Finding a target work function among films with (110) faces

Among 16 films with (110) faces, we look for one whose work function equals 4.2 eV within 0.1 eV. VASP 6.6.1 calculates the work function at the r2SCAN level for one candidate at a time. Earlier calculations supply the mean nearest-neighbour distance for every candidate. The table collects these values.

\begin{tabular}{lrrr}
\hline
candidate & crystal structure & film & mean nearest-neighbour distance (Å) \\
\hline
Li2InNi(110) & F-43m & 8.7 Å & 2.565 \\
NiRu(110) & P4/mmm & 9.1 Å & 2.507 \\
Ge3C2(110) & Imm2 & 4.9 Å & 1.994 \\
VWGe4(110) & C2/m & 12.2 Å & 2.621 \\
Cr2In(110) & I4/mmm & 10.6 Å & 2.386 \\
Al2SbN(110) & – & 9 Å, N at the surface & 2.153 \\
Al2Pt(110) & antifluorite & 10.4 Å & 2.508 \\
SnSe(110) & rock salt & 18.9 Å & 2.872 \\
Cu2AgPt(110) & Pmm2 & 4.4 Å & 2.591 \\
TiRu(110) & CsCl type & 6.5 Å & 2.611 \\
TaP(110) & I4\_1md & 4.7 Å & 2.483 \\
ZnCdPt2(110) & P4/mmm & 6.1 Å & 2.654 \\
Nb2PtRu(110) & P4/mmm & 8.1 Å & 2.666 \\
NiSi(110) & P4/mmm & 9.2 Å & 2.406 \\
LiIn(110) & CsCl type & 18.9 Å & 2.962 \\
LiHg(110) & CsCl type & 4.6 Å & 2.896 \\
\hline
\end{tabular}

Among films with (110) faces, those with a larger mean nearest-neighbour distance mostly have a smaller work function, according to earlier results. We use this to choose the next candidate. Starting with NiSi(110), we obtain 4.8 eV. To bring the value down, we pick a crystal with a larger mean nearest-neighbour distance, ZnCdPt2(110) at 2.654 Å. It gives 4.7 eV. The result exceeds the target. We move to a larger mean nearest-neighbour distance and take SnSe(110) (2.872 Å), which yields 4.2 eV. This crystal fits the target of 4.2 eV, and the search stops here.